Out of 13 crystals of two elements, we want the one with a minimum direct gap of 4.7 eV within 0.2 eV. The minimum direct gap comes from PBE+D3 calculations in PySCF, done candidate by candidate. We did not relax the structures again here. They come from an earlier relaxation with PBE. The candidates and their known mean atomic mass are listed in the table below.

```
candidate,mean atomic mass (u)
ZnO (P4_2/mnm),40.69
SiS2 (I-42d),30.74
GeO2 (P3_221),34.88
Al2O3 (R-3c),20.39
SiSe2 (I-42d),62.01
K3P (P6_3/mmc),37.07
GeO2 (P3_121),34.88
Li3N (P6/mmm),8.71
ZnO (wurtzite),40.69
CdS (wurtzite),72.23
ZnO (rock salt),40.69
ZnO (zinc blende),40.69
Si3N4 (P31c),20.04
```

A useful guide for crystals of two elements: in earlier results, a higher mean atomic mass mostly came with a smaller minimum direct gap. We choose candidates with this in mind. The first candidate is ZnO (rock salt). Its minimum direct gap comes out as 1.9 eV. Too low. The next candidate is Si3N4, with a lower mean atomic mass of 20.04 u, and it gives 4.8 eV. That meets the target of 4.7 eV within the tolerance, and the search stops here.